Calculations with HSE06@PBE in GPAW 26.7.0 were used to find the strain along a shortest lattice vector under uniaxial stress that brought the electron affinity of Sb2S3 (single layer) to 4.01 eV, within 0.02 eV. Before these runs, the structures had been relaxed using r2SCAN. Settings available for the runs: -1.6, -0.8, 0, +0.8 and +1.6 %. Nothing in between could be run.

A first calculation at 0 % gave 3.87 eV. Since the value was too low and one run gave no direction, the next run was placed at +0.8 %. Result: 3.94 eV. A straight line through the last two runs reached the target at about +1.60 %. The nearest available setting was +1.6 %, which gave 4.02 eV. This result was close enough to the target of 4.01 eV, within the tolerance, and the search was finished.